## Adjustment of the mean nearest-neighbour distance of VSi2 (Fddd) by variation of the biaxial strain in the (100) plane

The mean nearest-neighbour distance of VSi2 (Fddd) is to be brought to 2.4244 Å, within 0.0010 Å, by choice of the biaxial strain in the (100) plane. Runs at several settings are calculated with HSE06 in the unnamed plane-wave code. No settings other than -1.5, -1, -0.5 and 0 % are accessible for the runs.

The first run is made at -1.5 %, and 2.4172 Å is obtained. Because stretching a crystal usually moves its atoms apart, a value that is too low indicates on which side the next setting should lie. The setting -0.5 % was taken and yielded 2.4327 Å.

About -1.04 % is obtained as a linear estimate from the last two runs. -1 % is the nearest setting available, and 2.4249 Å is found there. The search ends at -1 %, where 2.4249 Å is obtained, after three runs.